Controlling the density of Sn2PbSe3 (P-3m1) with the strain along [0001] under uniaxial stress: a worked exercise

We want the strain along [0001] under uniaxial stress at which Sn2PbSe3 (P-3m1) has a density of 7.06 g/cm³. A deviation of up to 0.01 g/cm³ is acceptable. The calculations use PBEsol in VASP. Only the settings -4.5, -3, -1.5 and 0 % are available for the calculations.

At -1.5 %, the calculation gives 7.02 g/cm³. Physics helps here: stretching a crystal usually lowers its density. The current value is too low. So we move to -4.5 %. Its result is 7.09 g/cm³.

We draw a straight line through the last two results. It meets the target near -3.2 %. We run at -3 %, the closest setting, and get 7.05 g/cm³. The value matches the target within the tolerance. The search is complete after three runs.